For ZrTiO4 (I-4m2), the question was at which biaxial strain in the (001) plane its minimum direct gap would equal 2.460 eV, to within 0.009 eV. Runs with PBE in VASP were made to answer it. The calculations were restricted to the settings -1.6, -0.8, 0, +0.8 and +1.6 %, and no other values were accessible.

The search began at 0 %, which gave 2.477 eV.

Too high a value had been obtained, and with only one run the direction was unclear. At +0.8 %, the second run gave 2.431 eV.

The target of 2.460 eV lay between the results for 0 % and +0.8 %, which were neighbouring settings, but neither result was within the tolerance. The closer of the two was 0 %, with 2.477 eV. A straight line between the two results reached the target at about +0.30 %.